The question here is which pressure brings the mean nearest-neighbour distance of Ca2GeSnF8 (P4mm) to 2.1377 Å, within 0.0009 Å. We answer it with r2SCAN+rVV10 calculations in the unnamed code. Runs are possible at 0, 1, 2, 3 and 4 GPa, and at no other settings.

We start at 0 GPa and get 2.1552 Å. With the current value too high, we can use a simple physical fact. Pressure usually brings the atoms closer together. Following this, the search moves to 2 GPa and obtains 2.1457 Å. The linear estimate from the last two runs is about 3.7 GPa. The nearest setting to that is 4 GPa, and the run there gives 2.1372 Å. That is close enough, and the search ends.